The task is to find, among 9 crystals that contain fluorine, one with a band gap of 2.6 eV within 0.2 eV. The band gap is calculated with LAK in VASP 6.6.1, candidate by candidate. Before these calculations, all structures had been relaxed with PBE+D3(BJ). The mean atomic mass is available for all candidates:

| candidate | structure | mean atomic mass (u) |
|---|---|---|
| Ba2SnPbF8 | P4mm | 63 |
| CuSbBr2F2 | P4mm | 64 |
| MoAsF | R3m | 63 |
| TiBr2F2 | Cmmm | 49 |
| MoAsF | P-6m2 | 63 |
| PIF4 | P4/nmm | 39 |
| ZrHfF8 | P2 | 42 |
| CuSbCl2F2 | P4mm | 49 |
| MoSbF | P-6m2 | 79 |

Earlier results for crystals that contain fluorine show that those with a higher mean atomic mass mostly have a smaller band gap. This guides the choice.

Starting with MoAsF (P-6m2), we obtain a band gap of 0.0 eV. The value falls short, so we choose a lower mean atomic mass. TiBr2F2, with 49 u, gives 0.8 eV. Too low. We move to a lower mean atomic mass and take PIF4 (39 u), which gives 2.6 eV. This is the crystal that was looked for, and the search ends.